Calculations with r2SCAN, performed in VASP, are used to find the biaxial strain in the (001) plane that brings the minimum direct gap of AlF3 (ReO3 type) to 9.582 eV within 0.020 eV. Runs can be carried out at -3, -2, -1 and 0 % and at no other settings.

The search is started at 0 %, which yields 9.539 eV. Since the value at the extreme setting used first was too low, the search was continued on the only remaining side, with -2 %. A value of 9.697 eV was obtained. A straight line through the last two results reaches the target at about -0.5 %. The nearest available setting, -1 %, gives 9.635 eV. The target of 9.582 eV lies between the results for -1 % and 0 %, which are neighbouring settings, but neither result is within the tolerance. The closest is 0 %, with 9.539 eV. Linear interpolation between the two results reaches the target at about -0.4 %.